The goal is the strain along [001] under uniaxial stress at which Ba2ZrTiO6 (P4/mmm) has a density of 6.261 g/cm³, to within 0.006 g/cm³. Each run uses LDA in Quantum ESPRESSO 7.5. The available settings are 0, +1.5, +3 and +4.5 %. No others can be computed.

Start at 0 %. This gives 6.345 g/cm³. The value so far is too high. Since stretching a crystal usually lowers its density, the next setting is +1.5 %. It gives 6.292 g/cm³. A linear estimate from the last two points gives about +2.4 %. We run the closest available setting, +3 %, and get 6.261 g/cm³. At +3 % we have 6.261 g/cm³, close enough to 6.261 g/cm³. The search ends after three runs.

The following table gathers the runs above in the order made.

| strain (%) | density (g/cm³) |
|---|---|
| 0 | 6.345 |
| 1.5 | 6.292 |
| 3 | 6.261 |